Among 13 crystals of space group R3m, the one sought has a maximum zone-centre phonon frequency without LO shift of 1013.7 cm⁻¹, allowing 30.0 cm⁻¹. Its maximum zone-centre phonon frequency without LO shift is obtained candidate by candidate with PBEsol in Quantum ESPRESSO. Earlier calculations give the mean nearest-neighbour distance of each candidate, as listed below.

| candidate | mean nearest-neighbour distance (Å) |
|---|---|
| Mg2SeS | 2.4776 |
| CdSiN2 | 1.8314 |
| Al2TeC | 2.1420 |
| AlCdAsSe | 2.4810 |
| YAsO3 | 1.8813 |
| GaInAs2 | 2.5004 |
| RbBrO3 | 1.9544 |
| MgZnTe2 | 2.6703 |
| MgCd3SeS3 | 2.4962 |
| NbRuCN | 2.0612 |
| NbVCO | 2.0824 |
| ZnSiN2 | 1.7775 |
| CrCuS2 | 2.2573 |

Earlier results for crystals of space group R3m show that those with a larger mean nearest-neighbour distance mostly have a lower maximum zone-centre phonon frequency without LO shift. This guides the choice among the candidates.

For Al2TeC, the first candidate, the calculation gives 685.1 cm⁻¹. The value is below the target. A candidate with a smaller mean nearest-neighbour distance, ZnSiN2 at 1.7775 Å, gives 1004.8 cm⁻¹. With this result, the crystal sought has been found, and the search stops after two runs.